### Searching crystals of space group P2/m that contain oxygen for a given Young's modulus

Among 9 crystals of space group P2/m that contain oxygen I want to find one with a Young's modulus of 157 GPa, within 4 GPa. The Young's modulus is computed with MACE-MPA-0 in MACE for one candidate after another. From earlier calculations I already know the formation energy of each candidate:

| candidate | formation energy (eV/atom) |
|---|---|
| LiLaZrTiO6 | -3.17 |
| Mg2ZnGeO4 | -1.89 |
| SrZrNbPbO6 | -2.72 |
| GaInAg2O4 | -1.25 |
| NaLaZrTiO6 | -3.19 |
| Ca4SnPbO8 | -2.47 |
| BaSrAs4O12 | -1.92 |
| AlGaCu2O4 | -1.82 |
| KLaZrTiO6 | -3.20 |

Earlier results for crystals of space group P2/m that contain oxygen show that those with a higher formation energy mostly have a lower Young's modulus. I use this to guide my choice.

The first candidate is KLaZrTiO6. It gives 222 GPa. Too high, then. I move to Ca4SnPbO8, whose formation energy is higher at -2.47 eV/atom, and get 143 GPa. From a linear estimate based on the last two results, the target should lie near a formation energy of -2.60 eV/atom. The closest remaining candidate is SrZrNbPbO6 (-2.72 eV/atom). It gives 155 GPa. That is within the tolerance, so this is the crystal I was looking for.